The question here is what pressure brings the lattice parameter a of GeS (rock salt) to 5.2710 Å, within 0.0080 Å. Runs with MS2 in GPAW 26.7.0 are used to find it. Within this data set, results can only be looked up at 0, 2.5, 5 and 7.5 GPa.

The search starts at 0 GPa, where the result is 5.3797 Å.

So far the value is too high. It is known that pressure usually shortens the lattice parameters. This points to 5 GPa as the next setting, and the run there gives 5.2666 Å.

This meets the target of 5.2710 Å within the tolerance. The search took two runs in total.

By interpolation between the runs, the setting that gives exactly 5.2710 Å is about 4.81 GPa.